## Tuning the mean nearest-neighbour distance of CsO2 (I4/mmm) by biaxial strain in the (001) plane

Search for the biaxial strain in the (001) plane that brings the mean nearest-neighbour distance of CsO2 (I4/mmm) to 1.854 Å, within 0.001 Å. The values are calculated with PBEsol in the unnamed code. The set of possible settings is fixed. It consists of -2, -1, 0, +1 and +2 %.

The first run is at 0 %. It gives 1.852 Å. Too low. A single run cannot tell which way to go. The next run is at +2 %: 1.849 Å. A straight line through the last two runs reaches the target at about −1.3 %. The nearest available setting is −1 %. It gives 1.855 Å. The target was 1.854 Å. This result is within the tolerance, so the search ends.